**Choosing among crystals of space group R-3 by bulk modulus**

We search 12 crystals of space group R-3 for a bulk modulus of 202.2 GPa, with a tolerance of 1.0 GPa, calculating one candidate at a time with MACE-MPA-0+D3(BJ) in MACE. Earlier calculations have already provided the formation energy for all the candidates, which are listed here.

```
candidate,formation energy (eV/atom)
AlGaBi2O6,-2.0238
LaTaPb2O6,-2.5299
GeBiTe3,-0.1602
Mg3SeO6,-2.1887
Ca2ScBiO6,-2.6792
Mg6TeSeO12,-2.2814
Li2NbBiO6,-2.0296
Sc2GaInO6,-2.7304
CaPbO3,-2.0263
ScAlO3,-3.4607
NbCuO3,-1.9096
Li2TaNbO6,-2.7840
```

Earlier results for crystals of space group R-3 show that those with a higher formation energy mostly have a lower bulk modulus, and we use this to guide the choice. For Sc2GaInO6, the first candidate, the calculated bulk modulus is 138.9 GPa. To bring the value up, we pick a crystal with a lower formation energy: ScAlO3, at -3.4607 eV/atom. This gives 202.7 GPa. This is the crystal we were looking for, so the search stops here.